The task is to find the pressure at which Zr2HfGeO8 (Amm2) has a minimum direct gap of 2.73 eV, within 0.01 eV. Calculations with PBEsol, run in Quantum ESPRESSO 7.5, provide the answer. The available runs cover 0, 1.5, 3, 4.5 and 6 GPa and nothing in between.

A first run at 0 GPa returns 2.60 eV.

The search began at one boundary of the settings, where the value proved too low. Moving to the only side left, it tries 1.5 GPa and finds 2.64 eV.

Drawing a straight line through the last two points puts the target near 4.9 GPa. The closest setting we can use is 4.5 GPa, and it yields 2.70 eV.

A straight line through the last two runs reaches the target at about 6.0 GPa. The nearest available setting is 6 GPa, which gives 2.73 eV.

The value meets the target of 2.73 eV within the tolerance. The search is complete after four runs.